The biaxial strain in the (001) plane at which Fe7Co (Im-3m) reaches a target volume per atom

At which biaxial strain in the (001) plane does the volume per atom of Fe7Co (Im-3m) reach 11.48 Å³, within 0.03 Å³? PET-OMat-S calculations in UPET 0.3.1 answer this. The set of possible settings consists of -2.4, -1.2, 0, +1.2 and +2.4 % and nothing in between.

A first run at -1.2 % returns 11.33 Å³.

We know that stretching a crystal usually gives it more volume. With the current value too low, this points to +1.2 %, which yields 11.63 Å³.

The linear estimate from the last two runs points to about 0.0 %. We run at 0 %, the closest available setting, and obtain 11.48 Å³.

The result meets the target 11.48 Å³ within the tolerance, and we stop here after three runs.